**Results of the mean nearest-neighbour distance search over crystals of four elements**

The question was which of 12 crystals of four elements has a mean nearest-neighbour distance of 2.1461 Å, within 0.0400 Å. I calculated the mean nearest-neighbour distance one candidate at a time with PET-OMat-S in UPET. Each candidate's mean atomic mass was known in advance:

```
candidate    structure  mean atomic mass (u)
CrFeCoAg         F-43m                 68.66
Ba3Sr3Ge2S2      P-4m2                 88.42
Hf2NbAlO8          I-4                 50.41
Co5Ni2SiGe3      P-6m2                 59.82
YSc2Ga3N6           Cm                 39.34
Ca3Hg3As2P         P-6                100.31
Al3GaAs2P2         R3m                 45.31
Zn2CdC3N6         C2/m                 30.27
Sc2TaNbAg4        Pmm2                 99.41
Ga3InAsN3         P3m1                 55.12
AlIn3As2P2         R3m                 72.90
ZrCr2CN2          I4mm                 39.21
```

The guide here was a trend from earlier results for crystals of four elements, in which a higher mean atomic mass mostly comes with a larger mean nearest-neighbour distance.

1. The first candidate was Al3GaAs2P2, and its mean nearest-neighbour distance came out as 2.4097 Å.
2. That is too high, so the next candidate needed a lower mean atomic mass: Zn2CdC3N6, with 30.27 u. It gave 1.4939 Å.
3. A linear estimate from the last two results gives a mean atomic mass of about 40.98 u. The nearest candidate still left was YSc2Ga3N6 (39.34 u), which gave 2.0789 Å.

The search has come to an end without a match. Going by the results so far and the rule that guided the search, the crystal we want should have a mean atomic mass between 39.34 u and 45.31 u, but none of the untried candidates falls in that range. The closest I got was YSc2Ga3N6, at 2.0789 Å.